Question: which of the 13 selenium-doped crystals has a change in volume per atom of 4.35 %, within 0.20 %? The change in volume per atom is calculated with PET-OMat-S in UPET 0.3.1, one candidate at a time. Distance to the site's neighbours of the candidates, from earlier calculations:

| candidate | crystal structure | defect | mean distance to neighbours (Å) |
|---|---|---|---|
| SrZn2Sb2 | P-3m1 | Se-doped, cell of 30 atoms | 2.8479 |
| TlI | rock salt | Se-doped, cell of 32 atoms | 3.1705 |
| Cs2IBr | I4/mmm | Se-doped, −0.8% biaxial strain in the (001) plane, cell of 32 atoms | 3.7962 |
| Sc2S3 | C2/m | Se-doped, cell of 30 atoms | 2.6891 |
| Na2Mg2SbAs | Pmma | Se-doped, cell of 24 atoms | 3.1671 |
| Al5GaAs6 | Pmm2 | Se-doped, cell of 48 atoms | 2.5889 |
| AlAgS2 | I-42d | Se-doped, cell of 32 atoms | 2.5340 |
| NaLiCl2O8 | Amm2 | Se-doped, cell of 24 atoms | 1.6672 |
| MnNiP | P-62m | Se-doped, cell of 27 atoms | 2.5123 |
| GaInS3 | R32 | Se-doped, cell of 30 atoms | 2.6897 |
| GaInSbAs | P3m1 | Se-doped, cell of 36 atoms | 2.7215 |
| Nb4AsP3 | Cc | Se-doped, cell of 32 atoms | 2.6304 |
| Zr2Ge2PCl | P4mm | Se-doped, cell of 24 atoms | 2.8394 |

The choice is guided by earlier results for selenium-doped crystals, in which those with a larger distance to the site's neighbours mostly have a smaller change in volume per atom.

First, Se-doped AlAgS2. Result: 0.95 %. Too low. Next candidate, smaller in distance to the site's neighbours: Se-doped NaLiCl2O8 (1.6672 Å), with 4.69 %. Too high. Next candidate, larger in distance to the site's neighbours: Se-doped MnNiP (2.5123 Å), with 2.75 %. The search stops here with no crystal found for the target of 4.35 %. By the rule of the search and the results so far, the distance to the site's neighbours must lie between 1.6672 Å and 2.5123 Å, but every untried candidate lies outside this range. The closest result was that of Se-doped NaLiCl2O8, 4.69 %. Total: three runs.